Using LDA (VWN) in FLEUR, I searched for the biaxial strain in the (0001) plane that brings the minimum direct gap of CaZrO3 (P3m1) to 3.616 eV, within 0.008 eV. Before these calculations, the crystal structures were relaxed with LDA. The settings are limited to -2, -1, 0, +1 and +2 %, so any run has to use one of them.

The search began at 0 %, with a result of 3.631 eV.
The result lies above the target, but one run says nothing about the direction, so I added a run at +1 %. That gave 3.656 eV.
A linear estimate from the last two runs points to about -0.6 %. I used -1 %, the closest available setting, and it gave 3.591 eV.
No setting met the tolerance. The target of 3.616 eV lies between the results for -1 % and 0 %, which are neighbouring settings, but neither result is close enough. The closer of the two is 0 %, at 3.631 eV. A straight line between the two results reaches the target at about -0.4 %.